**Looking through crystals that contain phosphorus for the right band gap**

Which of 8 crystals that contain phosphorus has a band gap of 2.2 eV, to within 0.1 eV? We calculate the band gap for one candidate at a time, using r2SCAN0 in VASP 6.6.1. Note for beginners: the structures were not relaxed with the same method. That step was done beforehand with PBEsol. Before we start, here is the mean atomic mass of each candidate, which is known in advance.

| candidate | structure | mean atomic mass (u) |
|---|---|---|
| Mg3P2 | P-3m1 | 27.0 |
| Rb2Ti2Cu2PN3 | Fmm2 | 46.7 |
| In3SbAsP | P3m1 | 95.4 |
| Al4Sb3P | Amm2 | 63.0 |
| LiMnPO4 | P-42c | 22.4 |
| AlBP2 | P-4m2 | 24.9 |
| Al3AsP2 | P3m1 | 36.3 |
| Al3InP4 | Amm2 | 40.0 |

Earlier results for crystals that contain phosphorus show that those with a higher mean atomic mass mostly have a smaller band gap. We use this to guide our choice.

1. We start with Al4Sb3P, whose band gap comes out as 2.0 eV.
2. The result is below the target, so the next candidate should have a lower mean atomic mass. We choose Al3InP4, with 40.0 u, and get 2.9 eV.
3. Since the value is too high, we look for a higher mean atomic mass. Rb2Ti2Cu2PN3 has 46.7 u, and its result is 2.2 eV.

That is close enough to the target of 2.2 eV, so the search ends with this crystal.